### Solution sheet: pressure and the maximum atomic spin moment of RuPBr (P-6m2)

We look for the pressure that brings the maximum atomic spin moment of RuPBr (P-6m2) to 2.79 μB. A deviation of 0.01 μB is allowed. The method is rVV10, in VASP 6.6.1. We can run the calculation at 0, 0.5, 1 and 1.5 GPa only.

The first run is at 0 GPa. It gives 2.92 μB.

The first value was too high, and it came from an end setting. Only one direction is open. The next run uses 0.5 GPa and gives 2.79 μB.

That is close enough. The search took two runs.